At which biaxial strain in the (001) plane does the band gap of NiF2 (rutile) reach 5.459 eV, within 0.008 eV? Calculations with PBE+U in VASP 6.6.1 answer this. Runs are possible at -2.4, -1.2, 0, +1.2 and +2.4 %, and not at any setting in between.

The first run, at -1.2 %, gives 5.428 eV. With the result too low and only one point so far, a second run at 0 % is needed. It yields 5.391 eV. A linear estimate from the last two results places the target near -2.2 %, so the next run is at -2.4 %, the closest setting. It gives 5.460 eV. This is within the tolerance of the target, so the search ends after three runs.